We are given 10 crystals that contain phosphorus. We look for one whose formation energy equals -0.3768 eV/atom to within 0.0200 eV/atom. Each candidate is calculated separately with MACE-MPA-0+D3(BJ) in MACE. The following table lists the mean atomic mass of each candidate, which is known beforehand.

| candidate | structure | mean atomic mass (u) |
|---|---|---|
| Al5SbAs2P2 | R3m | 46.85 |
| Al3AsP2 | I-4m2 | 36.30 |
| BaPSe3 | P2_1/c | 81.04 |
| P8TeSe11 | P1 | 62.20 |
| Al2Ga5InSb2P6 | Pm | 59.17 |
| GePbP2 | R3m | 85.44 |
| Al2GaIn5Sb2P6 | Pm | 70.45 |
| GaIn3As2P2 | P-4m2 | 78.25 |
| In4SbP3 | P-43m | 84.25 |
| In4AsP3 | R3m | 78.39 |

Earlier results give us a guide for crystals that contain phosphorus. The mean atomic mass and the formation energy mostly rise together in them. So a higher mean atomic mass points to a higher formation energy. Step 1: calculate Al2GaIn5Sb2P6. The result is -0.1773 eV/atom. Too high. Next comes Al2Ga5InSb2P6, with a lower mean atomic mass of 59.17 u. It yields -0.2814 eV/atom. A straight line through the last two results puts the target at a mean atomic mass of about 48.83 u. Of the remaining crystals, Al5SbAs2P2 comes nearest, with 46.85 u. It gives -0.3790 eV/atom. That is close enough to -0.3768 eV/atom. This crystal is our answer.